Question: at which biaxial strain in the (0001) plane does ScAlO3 (R32) reach a density of 4.04 g/cm³, to within 0.01 g/cm³? The answer comes from PET-OMAD-S+D3(BJ) calculations run in UPET. Runs exist for -2, -1, 0, +1 and +2 % and for no other settings.

We start at -1 %, which gives 4.08 g/cm³. The value so far is too high. Since stretching a crystal usually lowers its density, the next setting to try is 0 %, which gives 4.03 g/cm³. That result is within the tolerance, which ends the search.